### Determination of the strain along [001] under uniaxial stress at which CoNi6Cu (P4/mmm) attains a given mean nearest-neighbour distance

The question to be answered is at which strain along [001] under uniaxial stress the mean nearest-neighbour distance of CoNi6Cu (P4/mmm) reaches 2.4835 Å, within 0.0006 Å. It is answered by calculations with MACE-MPA-0 in MACE 0.3.16. Only a limited set of settings is available for the calculations, namely -1.6, -0.8, 0, +0.8 and +1.6 %.

The search is begun at +0.8 %, where 2.4862 Å is found. The next setting is fixed by the observation that stretching a crystal usually moves its atoms apart. As the present value is too high, the run is made at -0.8 %. It gives 2.4814 Å. Drawing a straight line through the two most recent results places the target at about -0.10 %. The calculation is carried out at 0 %, the setting closest to this, giving 2.4839 Å. The target of 2.4835 Å is thus met within the tolerance, and the search is complete after three runs.